Among 10 films that contain bismuth, a crystal is sought whose minimum direct gap equals 2.57 eV to within 0.09 eV. Candidates are calculated one after the other with PBE in VASP 6.6.1.

For each candidate, the mean nearest-neighbour distance has been obtained in earlier calculations. These values are as follows.

| candidate | crystal structure | film | mean nearest-neighbour distance (Å) |
|---|---|---|---|
| BiVO4(110) | I4_1/amd | 5.2 Å | 1.81 |
| NaBiSe2(001) | Fd-3m | 9.1 Å | 2.90 |
| Na2BiSbO4(100) | C2 | 8.8 Å | 2.12 |
| NaBiO2(001) | C2/c | 4.8 Å | 2.15 |
| NbBiO4(010) | P2/c | 11.5 Å | 1.98 |
| GaInBiAs(11-20) | R3m | 6.7 Å | 2.61 |
| Rb3Bi(0001) | P6_3/mmc | 5.8 Å | 3.87 |
| AlInBiSb(11-20) | R3m | 4.6 Å | 2.74 |
| Ga2BiP(11-20) | R3m | 8.4 Å | 2.48 |
| AlBiO3(100) | C2/m | 11.8 Å | 1.97 |

Within films that contain bismuth, earlier results show a smaller minimum direct gap mostly accompanying a larger mean nearest-neighbour distance, which guides the selection.

A first calculation for BiVO4(110) yields 3.20 eV. Since the value is too high, a candidate with a larger mean nearest-neighbour distance follows, namely NaBiO2(001) with 2.15 Å. The calculation gives 2.37 eV. A straight line through the last two results puts the target at a mean nearest-neighbour distance of about 2.07 Å. Of those left, Na2BiSbO4(100) comes nearest (2.12 Å), and it gives 1.81 eV. The result for Na2BiSbO4(100) moved away from the target, contrary to the rule of thumb, so the mean nearest-neighbour distance is evidently not the only factor. The search continues. With the value too low, AlBiO3(100) is chosen next for its smaller mean nearest-neighbour distance of 1.97 Å. Its result is 2.60 eV. Having reached the target after four runs, the search ends with this crystal.